The task is to find the share of Se replaced by Te at which the mean nearest-neighbour distance of ZnSe (zinc blende) reaches 2.4489 Å, within 0.0090 Å. Calculations with Stillinger-Weber in LAMMPS 22 Jul 2025 answer this. Calculations are available only at 0, 25, 50, 75 and 100 %.

The search starts at 100 %. The result is 2.6418 Å. A value that is too high came from the first run. That run used a setting at the end of the range. The remaining candidates all lie on one side. 75 % comes next. The result is 2.5430 Å. The straight line through the last two points gives 51 %. The nearest possible setting is 50 %. There the value is 2.5212 Å. The direction is right, the step too short. The next setting is 0 %. It yields 2.4547 Å. The tolerance is met. The search took four runs in total.